The goal is a mean nearest-neighbour distance of 2.133 Å for Sr2NbWO6 (P4/m), within 0.002 Å. The setting varied is the biaxial strain in the (001) plane. Calculations use LDA in VASP 6.6.1. Runs are possible only at the following settings: 0, +0.8, +1.6 and +2.4 %.

Run one uses 0 %. It yields 2.122 Å. The value so far is too low. Since stretching a crystal usually moves its atoms apart, the next setting is taken from the side this points to. That setting is +1.6 %. It gives 2.151 Å. The last two results define a straight line. This line meets the target at about +0.61 %. The next run uses the nearest setting, +0.8 %, and gives 2.134 Å. The target of 2.133 Å is reached within the tolerance. The search stops after three runs.